Target mean nearest-neighbour distance for CdTe (zinc blende): search over the strain along [111] under uniaxial stress

For CdTe (zinc blende), the strain along [111] under uniaxial stress is to be found at which the mean nearest-neighbour distance comes to 2.775 Å, with a tolerance of 0.002 Å. The runs are done with Stillinger-Weber in LAMMPS. The runs are restricted to -3, -2, -1 and 0 %.

A first run at 0 % gives 2.817 Å. It is known that stretching a crystal usually moves its atoms apart. With the current value too high, the search was therefore moved to −2 %, which gave 2.789 Å. A straight line through the last two runs reaches the target at about −3.0 %. The nearest available setting, −3 %, gives 2.775 Å. With this, the target of 2.775 Å is met within the tolerance, and the search is ended.